Which of 9 fluorine-doped crystals has a change in volume per atom of -1.36 %, within 0.08 %? To answer this, the change in volume per atom is calculated for one candidate at a time with PBE+D3(BJ) in VASP. For each candidate, the distance to the site's neighbours is already known from previous calculations and is tabulated below.

| candidate | crystal structure | defect | mean distance to neighbours (Å) |
|---|---|---|---|
| PtRhO4 | P3m1 | F-doped, cell of 24 atoms | 2.2163 |
| CdH2O2 | P-3m1 | F-doped, −1.6% biaxial strain in the (0001) plane, cell of 30 atoms | 1.5905 |
| AlPS4 | P222 | F-doped, cell of 24 atoms | 2.3696 |
| HgO | Pnma | F-doped, cell of 32 atoms | 2.2868 |
| NbWSe2S2 | P-6m2 | F-doped, cell of 24 atoms | 2.2872 |
| Mo2SeS3 | P3m1 | F-doped, cell of 24 atoms | 2.2902 |
| Sn2SeS3 | P3m1 | F-doped, cell of 36 atoms | 2.4173 |
| VWO4 | P-6m2 | F-doped, cell of 24 atoms | 2.1191 |
| SnO | P4/nmm | F-doped, cell of 32 atoms | 2.3980 |

For fluorine-doped crystals, previous results indicate that the distance to the site's neighbours and the change in volume per atom tend to move in opposite directions, a larger distance to the site's neighbours mostly accompanying a smaller change in volume per atom. The next candidate is chosen with this in mind.

First, F-doped NbWSe2S2 is calculated, giving a change in volume per atom of -1.09 %. The value is too high. A crystal with a larger distance to the site's neighbours is taken next, F-doped AlPS4 (2.3696 Å), and gives -1.38 %. With -1.38 %, F-doped AlPS4 meets the target of -1.36 %, after two runs.